The pressure at which Zr2TaNbO8 (P-4m2) reaches a given mean nearest-neighbour distance

This part of the data set asks at which pressure the mean nearest-neighbour distance of Zr2TaNbO8 (P-4m2) reaches 2.0868 Å, within 0.0010 Å. The answer comes from calculations with PET-OMat-S in UPET. Calculations exist at 0, 2.5, 5 and 7.5 GPa. Settings in between were not run.

A first run is made at 0 GPa. It gives 2.0802 Å.

The first run used a setting at one end of the available range, and its value came out too low. Only settings on one side of it remain, so the next run uses 2.5 GPa. It gives 2.0861 Å.

Since this falls within the tolerance, the search is complete.